Which share of S replaced by Se gives BaS (rock salt) the lattice parameter a I wanted

To find the share of S replaced by Se that brings the lattice parameter a of BaS (rock salt) to 6.491 Å (within 0.010 Å), I ran a series of PBE calculations in SIESTA. Runs are only possible at 0, 25, 50, 75 and 100 %, so I'll stick to those.

My first run was at 75 %, which gives 6.628 Å. This is above the target, but one run isn't enough to know where to go, so the second run was at 50 %, giving 6.572 Å. A linear estimate from the last two runs gives roughly 14 %, so the next run was at 25 %, the closest I can do, with 6.513 Å. That step went the right way but not far enough, so I went further, to 0 %. It gives 6.453 Å. Neither 0 % nor 25 % is within the tolerance, although 6.491 Å lies between their results and there is no setting in between. 25 % is the closest, giving 6.513 Å. Linear interpolation gives about 16 % for the target.